Calculations with SevenNet-0 in SevenNet are used to find, among 10 crystals of space group R-3m, one whose elastic constant C12 is 160.7 GPa within 2.0 GPa. Candidates are taken one at a time.

For each candidate, the mean nearest-neighbour distance is already known from previous calculations and is tabulated below.

\begin{tabular}{lr}
\hline
candidate & mean nearest-neighbour distance (Å) \\
\hline
Al2Co5 & 2.43 \\
Rb2ZnSeSO6 & 1.94 \\
In2PTe & 2.90 \\
Zn2SeS & 2.61 \\
SnPb4Se3S2 & 3.03 \\
Sc4Al2CuIr & 2.83 \\
KSbO2 & 2.48 \\
Hg2SeS & 2.84 \\
NaBiTe2 & 3.20 \\
Cd2SeS & 2.80 \\
\hline
\end{tabular}

Earlier results for crystals of space group R-3m show that those with a larger mean nearest-neighbour distance mostly have a lower elastic constant C12. This trend, which holds for crystals of space group R-3m, guides the choice of candidates. The first candidate is NaBiTe2, with an elastic constant C12 of 15.5 GPa. This is too low, so the next candidate has a smaller mean nearest-neighbour distance: Al2Co5, with 2.43 Å. It gives 160.9 GPa. The search therefore ends here, after two runs, with this crystal as the answer.